Which of 10 crystals of four elements attains a formation energy of -0.873 eV/atom, within a tolerance of 0.100 eV/atom? Candidates are calculated in turn, at the r2SCAN level in VASP. Previous calculations provide the mean nearest-neighbour distance for all of the candidates. These values are given below.

```
candidate          mean nearest-neighbour distance (Å)
Sn4TeSeS2 (Pmmm)                                  2.98
In2Ag2TeS3 (C2)                                   2.54
BaSnB2O6 (R-3)                                    1.58
Hf2NiPtSi4 (Pm)                                   2.50
HfTi2TaSi8 (Pm)                                   2.51
Ba2SrTi3O9 (Pm)                                   2.07
ZrNb2MoN4 (Cm)                                    2.21
TiNbW2O8 (Pmmm)                                   1.98
Hf2Ti2CN3 (R3m)                                   2.19
KLaTi2O6 (P4/mmm)                                 2.10
```

Among crystals of four elements, a larger mean nearest-neighbour distance has generally gone together with a higher formation energy in earlier results. The search makes use of this.

Starting with Hf2Ti2CN3, one obtains a formation energy of -1.770 eV/atom. As the result falls short of the target, the next candidate should have a larger mean nearest-neighbour distance. Hf2NiPtSi4, with 2.50 Å, yields -0.587 eV/atom. This is too high, so a crystal with a smaller mean nearest-neighbour distance is taken next: ZrNb2MoN4, whose mean nearest-neighbour distance is 2.21 Å. It gives -1.106 eV/atom. The search therefore closes here. For the wanted crystal, the evidence gathered thus far and the guiding rule indicate a mean nearest-neighbour distance somewhere between 2.21 Å and 2.50 Å, and no remaining candidate has one in that interval. The nearest value obtained was -1.106 eV/atom, for ZrNb2MoN4.